### Finding the right pressure for the change in volume per atom of Mg2ZnO3 (Pmmm)

The question was at which pressure the change in volume per atom of Mg2ZnO3 (Pmmm) reaches -0.92 %, to within 0.10 %. I've tried to answer it with MACE-MPA-0 calculations in MACE. Bear in mind that the only settings available for runs are 1.5, 3, 4.5 and 6 GPa.

Starting at 4.5 GPa, I obtained -2.66 %. Too low, then, though from one point there's no telling which way to go. I therefore did a second run at 1.5 GPa, which came out at -0.93 %. That falls within the tolerance, so no further runs were needed.